A screen of crystals that contain selenium by band gap

Which of 10 crystals that contain selenium has a band gap of 0.745 eV, within 0.030 eV? The band gap is calculated for one candidate at a time, with LDA in GPAW. These calculations start from structures that had already been relaxed with PBE.

For every candidate, the mean atomic mass is known in advance and given below.

```
candidate      structure  mean atomic mass (u)
MgCr4Se8             R3m                    66
RuMoTe2Se2          P2/m                   102
Li4PbSe2I2        P4/mmm                    72
Zn3TeSeS            P3m1                    72
Ba2Zr2Se5S          Amm2                    88
Zn2Cd3Te2Se2S         Cm                    91
Na3CaYSe4          P-43m                    57
MgCd2Se3          P6_3mc                    81
LiAsSe2               Cc                    60
GaGeBiSe4          I-4m2                    95
```

Earlier results indicate that, for crystals that contain selenium, the band gap is mostly smaller where the mean atomic mass is higher. The choice of candidates follows this pattern.

We start with RuMoTe2Se2, which gives 0.000 eV.

Since the value is too low, we turn to Ba2Zr2Se5S, with a lower mean atomic mass of 88 u. The result is 0.000 eV.

Too low. A lower mean atomic mass should help, so Li4PbSe2I2 (72 u) comes next and yields 0.758 eV.

With this result, the search has found its crystal after three runs.